## Matching a required c-axis thermal expansion coefficient at 300 K within a set of crystals that contain hafnium

We are looking for a c-axis thermal expansion coefficient at 300 K of 9 ×10⁻⁶/K, within 1 ×10⁻⁶/K, among 9 crystals that contain hafnium. The c-axis thermal expansion coefficient at 300 K is calculated for one crystal at a time, with PET-OMAD-S in UPET 0.3.1. For each candidate, the bulk modulus is known from earlier calculations and is shown in the table.

| candidate | bulk modulus (GPa) |
|---|---|
| HfGeS (P4/nmm) | 132 |
| ZrHf3N4 (P4/mmm) | 261 |
| Hf2Si (I4/mcm) | 125 |
| HfTaC2 (P-3m1) | 253 |
| HfBeSi (P6_3/mmc) | 144 |
| Hf2CN (P4/mmm) | 246 |
| ZrHfGe2 (P4/mmm) | 116 |
| Hf2Cd (I4/mmm) | 83 |
| HfTa3C4 (P4/mmm) | 288 |

Earlier results for crystals that contain hafnium show that those with a higher bulk modulus mostly have a smaller c-axis thermal expansion coefficient at 300 K. We use this to guide the choice. The first candidate is HfTa3C4. Its c-axis thermal expansion coefficient at 300 K comes out as 5 ×10⁻⁶/K. Since the result is too low, ZrHf3N4 comes next. Its bulk modulus of 261 GPa is lower. The calculation gives 5 ×10⁻⁶/K. Being below the target, the result points to a lower bulk modulus. For Hf2CN (bulk modulus 246 GPa), the calculation gave 6 ×10⁻⁶/K. This is too low, so a crystal with a lower bulk modulus is chosen next: HfGeS, with a bulk modulus of 132 GPa. It gives 9 ×10⁻⁶/K. This crystal fits the target, and the search is done.